This search looks for the share of Si replaced by Sn at which the lattice parameter c of GeSiC2 (P-4m2) equals 8.896 Å, with a tolerance of 0.040 Å. The calculations are done with HSE06 in the unnamed plane-wave code. Only the settings 0, 25, 50, 75 and 100 % can be computed.

At 100 %, the starting point, the result is 9.642 Å. A value too high at the extreme setting leaves settings on one side only. Of these, 50 % comes next. Its result is 9.203 Å. A straight line through the last two runs reaches the target at about 15 %. The nearest available setting is 25 %, which gives 9.056 Å. The direction was right and the step too short. At 0 %, further on, the value is 8.903 Å. The search ends here, after four runs. The result is within the tolerance.

The table gives every run in order of execution.

```
share replaced (%)  c (Å)
100                 9.642
50                  9.203
25                  9.056
0                   8.903
```